Selection of crystals that contain zinc with a given band gap

The aim is to find, among 12 crystals that contain zinc, one with a band gap of 3.105 eV within 0.200 eV. Candidates are calculated one after the other with HSE06@PBE in GPAW. The geometries were taken from an earlier relaxation with PBEsol.

Each candidate's mean atomic mass is known beforehand and is given here.

| candidate | structure | mean atomic mass (u) |
|---|---|---|
| Zr2ZnPbS6 | Pmm2 | 64.7 |
| MgZn3Si4O12 | C2 | 26.2 |
| ZnCd3SeS3 | R3m | 72.2 |
| ZnSO4 | F-43m | 26.9 |
| ZrZn2GeO6 | R3 | 39.1 |
| Zn2BeHgTe4 | Pmm2 | 106.3 |
| Mg3Zn3SeS5 | P3m1 | 42.4 |
| Zn3Te2Se | I-4m2 | 88.4 |
| ZnBe2Cd3S6 | P1 | 51.1 |
| Mg2ZnCd3O6 | Cm | 45.6 |
| ZnWPb2O6 | Fm-3m | 76.0 |
| MgZnO2 | Pmm2 | 30.4 |

Among crystals that contain zinc, a higher mean atomic mass has mostly gone with a smaller band gap in earlier results, and the search uses this as a guide.

1. The first candidate is MgZnO2, with a band gap of 3.339 eV.
2. This lies above the target. With its higher mean atomic mass of 39.1 u, ZrZn2GeO6 is calculated next and gives 5.072 eV.
3. ZrZn2GeO6 does not follow the expected trend: its result moved away from the target. Other factors besides the mean atomic mass matter, and further candidates are calculated. Being above the target, this calls for a higher mean atomic mass. ZnCd3SeS3, at 72.2 u, gives 2.061 eV.
4. A linear estimate from the last two results places the target near a mean atomic mass of 60.7 u. The closest remaining candidate is Zr2ZnPbS6, at 64.7 u, with 2.218 eV.
5. This is too low, so a crystal with a lower mean atomic mass is next: ZnBe2Cd3S6, with a mean atomic mass of 51.1 u. It gives 3.047 eV.

This crystal meets the target of 3.105 eV within the tolerance, and the search stops.